The aim is a strain normal to the plane of 2.28 % for Cd4TeSe2S (Pm), within 0.20 %, and the biaxial strain in the (001) plane needed for it is determined by calculation (LDA, CP2K). For this question, results can be obtained at -2, -1, +1 and +2 % only.

A first run was made at +1 %, giving -1.10 %.

Because a crystal that is stretched in a plane usually gets thinner across it, a value that is too low indicates on which side the next setting should lie. The run is therefore made with -2 %. It gives 2.27 %. This agrees with the target of 2.28 % within the tolerance. The search is therefore completed, after two runs.